# Screening crystals with the half-Heusler structure that contain antimony for a target minimum optical phonon frequency

This section describes a search among 10 crystals with the half-Heusler structure that contain antimony for one whose minimum optical phonon frequency equals 207 cm⁻¹, within 3 cm⁻¹. Each candidate is calculated individually with r2SCAN in VASP 6.6.1.

For all candidates, the volume per atom has already been calculated. The values are collected below.

```
candidate  volume per atom (Å³)
YPtSb                    23.795
MnPtSb                   19.960
HfIrSb                   20.769
ScNiSb                   18.775
MgPtSb                   20.715
ZrIrSb                   21.150
TiCoSb                   16.719
NbRuSb                   19.500
ScPdSb                   21.319
ScPtSb                   21.402
```

Earlier results for crystals with the half-Heusler structure that contain antimony show that those with a larger volume per atom mostly have a lower minimum optical phonon frequency. This relation is used to guide the choice of candidates.

MgPtSb is taken as the first candidate. The calculated minimum optical phonon frequency is 135 cm⁻¹. The value lies below the target. The search therefore moves to TiCoSb, whose volume per atom of 16.719 Å³ is smaller, and obtains 237 cm⁻¹. Being above the target, this result points to a crystal with a larger volume per atom. NbRuSb, whose volume per atom is 19.500 Å³, gives 187 cm⁻¹. Fitting a straight line to the last two points gives a volume per atom of roughly 18.388 Å³ for the target. Among the candidates left, ScNiSb, with 18.775 Å³, is closest. Its result is 199 cm⁻¹. The search ends without a match. Based on the results so far and the rule that guided the search, the wanted crystal should have a volume per atom between 16.719 Å³ and 18.775 Å³, but none of the remaining candidates falls in that interval. After four runs, the closest result was that of ScNiSb, at 199 cm⁻¹.